Among 11 crystals of three elements, we seek one with a volume per atom of 10.516 Å³ ± 0.600 Å³, computing candidates in turn with PBEsol using VASP.

The table gives the known mean atomic mass of every candidate.

```json
[
  {"candidate": "WSeO6 (P2_1)", "mean atomic mass (u)": 45},
  {"candidate": "Sn4SbAs3 (Pm-3m)", "mean atomic mass (u)": 103},
  {"candidate": "LuNbO4 (P2/c)", "mean atomic mass (u)": 55},
  {"candidate": "La4SeS3 (Pm-3m)", "mean atomic mass (u)": 91},
  {"candidate": "As2PN5 (Cm)", "mean atomic mass (u)": 31},
  {"candidate": "NaHgH3 (cubic perovskite)", "mean atomic mass (u)": 45},
  {"candidate": "Li2TiTa (Pmm2)", "mean atomic mass (u)": 61},
  {"candidate": "SnClF (P6_3/mmc)", "mean atomic mass (u)": 58},
  {"candidate": "TaWSi4 (P4/nmm)", "mean atomic mass (u)": 80},
  {"candidate": "VRu2N3 (P-6)", "mean atomic mass (u)": 49},
  {"candidate": "Mn2Fe3Ni7 (Fmmm)", "mean atomic mass (u)": 57}
]
```

Earlier results show that crystals of three elements with a higher mean atomic mass mostly have a larger volume per atom. The selection follows this trend.

For NaHgH3, the first candidate, the volume per atom is 12.190 Å³. Since the value lies above the target, we turn to As2PN5, whose mean atomic mass is lower at 31 u. It gives 10.597 Å³. This crystal meets the target of 10.516 Å³, ending the search after two runs.